# Strain along [010] under uniaxial stress as a means to set the volume per atom of Zn5Cd3Se3S5 (Cm)

The target is a volume per atom of 23.74 Å³ ± 0.01 Å³ for Zn5Cd3Se3S5 (Cm). The required strain along [010] under uniaxial stress is found from SevenNet-0 runs in SevenNet. Calculations are available only at -0.8, 0, +0.8 and +1.6 %.

We begin at 0 % and obtain 23.61 Å³. With the value too low, the next step follows from physics: stretching a crystal usually gives it more volume. Hence +0.8 %, giving 23.68 Å³. A straight line through the last two runs reaches the target at about +1.49 %. The nearest available setting, +1.6 %, gives 23.74 Å³. This is within tolerance of the target, and no further runs are needed.